For TiNbC (P3m1) I look for the biaxial strain in the (0001) plane that brings the density to 6.37 g/cm³ within 0.01 g/cm³. The runs are PBE calculations done in VASP 6.6.1. Only the settings -1.5, -1, -0.5 and 0 % are open to calculation.

I start at 0 % and obtain 6.22 g/cm³. I next try -1 %, because the current value is too low and stretching a crystal usually lowers its density. The run gives 6.32 g/cm³. A linear estimate from the last two runs puts the target near -1.50 %. I run at -1.5 %, the closest available setting, and get 6.37 g/cm³. The result falls inside the tolerance, and I stop the search at this point.

For reference, here are all the runs described so far, in the order they were made.

| strain (%) | density (g/cm³) |
|---|---|
| 0 | 6.22 |
| -1 | 6.32 |
| -1.5 | 6.37 |